# Matching a required band gap within a set of crystals that contain indium

I ask which of 15 crystals that contain indium has a band gap of 0.76 eV, within 0.07 eV, and calculate the band gap one candidate at a time with PBE in Quantum ESPRESSO 7.5.

The following table lists the mean atomic mass of all candidates, which is known beforehand.

```
candidate	mean atomic mass (u)
In4Sb2AsP (P1)	101
Sc3InBN5 (R3m)	33
Al2GaIn3N6 (P3m1)	46
GaIn2As3 (P3m1)	87
LiInAg2 (Heusler)	84
Ga2In2SbP3 (Pm)	73
Hf2InAuO6 (P4/mmm)	76
Na2InAuP2 (P-4m2)	70
Zn2AlGaIn2O8 (C2/m)	42
In2Ag3BiO6 (C2/m)	72
Sc4GaInN6 (Pmmm)	37
Sr2InAgO4 (P4/mmm)	58
LiInF2 (P4/mmm)	40
In4PN3 (P-43m)	67
In4AsP3 (P-43m)	78
```

Earlier results for crystals that contain indium show that those with a higher mean atomic mass mostly have a smaller band gap. I use this trend to guide the choice of the next candidate.

The first candidate is Ga2In2SbP3, for which I obtain 0.00 eV. Since the value is too low, the next candidate should have a lower mean atomic mass. I take Al2GaIn3N6 (46 u), which yields 0.35 eV. The result falls short of the target. I therefore choose Sc3InBN5, whose mean atomic mass is lower at 33 u, and obtain 0.80 eV. This crystal matches the target of 0.76 eV within the tolerance, so it is the one I was looking for. The search took three runs.